The aim is to find which of 10 crystals of four elements has a Young's modulus of 43 GPa within 3 GPa. Calculations with PBEsol in VASP treat the candidates one after the other. The table below gives the volume per atom of every candidate from earlier calculations.

| candidate | structure | volume per atom (Å³) |
|---|---|---|
| Sr4H4Br3Cl | I4mm | 20.420 |
| LaSc2S4Br | P4/mmm | 28.601 |
| BaSr3Br2N2 | Pm | 24.977 |
| Sr2Mg3As2O2 | I4/mmm | 18.460 |
| GaIn2SbAs2 | I-4m2 | 28.294 |
| TiAlNiRu | P4mm | 13.123 |
| Ga3CuP2Te2 | P-4m2 | 23.255 |
| GaInBi2O6 | P-6m2 | 14.351 |
| GaCu2BS4 | I-42m | 15.928 |
| GeSb2Te2Se2 | R-3m | 26.020 |

The choice of candidates follows a trend seen in earlier results for crystals of four elements. In these, a larger volume per atom usually comes with a lower Young's modulus.

The first candidate is GaCu2BS4, whose Young's modulus comes out at 122 GPa.

The value exceeds the target. We therefore choose Ga3CuP2Te2, whose volume per atom is larger at 23.255 Å³, and obtain 91 GPa.

Since the result is too high, the next candidate has a larger volume per atom. GaIn2SbAs2 (28.294 Å³) gives 67 GPa.

This is too high, so we turn to a crystal with a larger volume per atom: LaSc2S4Br, with a volume per atom of 28.601 Å³, gives 42 GPa.

This makes it the crystal sought, and the search stops here.